### Search over share of Ga replaced by Al for a target formation energy in Ga3In5Sb5P3 (Pm)

At what share of Ga replaced by Al does the formation energy of Ga3In5Sb5P3 (Pm) come to -0.170 eV/atom, within 0.002 eV/atom? To answer this, we carried out SevenNet-l3i5 calculations with SevenNet. The setting can take only the values 0, 33.3, 66.7 and 100 %, and no other values were available for the calculations.

We started at 66.7 %, which gives -0.181 eV/atom.

This falls short of the target. A second run, at 33.3 %, is needed to see which way the value moves, and it gives -0.170 eV/atom. This value is close enough to the target of -0.170 eV/atom, and no further runs are needed.